# Screening crystals that contain scandium for a chosen formation energy

The question is which of 12 crystals that contain scandium has a formation energy of -0.69 eV/atom, within 0.10 eV/atom. The formation energy is calculated with PBE in GPAW 26.7.0, one candidate at a time.

The following table gives, for each candidate, the mean nearest-neighbour distance obtained in earlier calculations.

```
candidate     structure  mean nearest-neighbour distance (Å)
KScHf2O6         P4/mmm                               2.1930
BaSc2HfO6        P4/mmm                               2.1501
ScInSn     half-Heusler                               2.9985
ScCuTeO            Pmm2                               2.2042
KScSn2O6           Pmm2                               2.0903
BaSc2SnO6           R32                               2.0633
ScCuTe2            R-3m                               2.8761
Sc2AlGa            Cmmm                               2.9455
LaSc2AlO6            R3                               2.0354
Sc3InN4          P4/mmm                               2.2405
KMg2ScF8             Cm                               2.0253
YSc2InN4           Cmmm                               2.3183
```

The choice is guided by earlier results for crystals that contain scandium, in which the formation energy is mostly higher where the mean nearest-neighbour distance is larger.

The calculation for YSc2InN4, taken first, yields -1.24 eV/atom.

The result is too low, which points to a larger mean nearest-neighbour distance. The next candidate is therefore ScCuTe2, with a mean nearest-neighbour distance of 2.8761 Å, and it gives -0.62 eV/atom.

At -0.62 eV/atom, ScCuTe2 meets the target, after two runs in all.